The electron affinity of B2O3 (R-3c) depends on the number of layers. We seek the setting that gives 1.91 eV, within 0.03 eV, using calculations with r2SCAN+rVV10 in VASP. Calculations are available only at the following settings: 1, 2, 3 and 4 layers.

We begin at 1 layer, which yields 1.18 eV. The first run was placed at one end of the range of settings, and its result came out too low. Only settings on one side are left to try, so the search moves to 2 layers, which gives 1.70 eV.

The last step went in the right direction but not far enough, so we go further, to 4 layers. This gives 2.00 eV. The runs at 2 layers and 4 layers bracket the target. A calculation at 3 layers, between these two, gives 1.92 eV. This lies within the tolerance of the target, and the search ends here after four runs.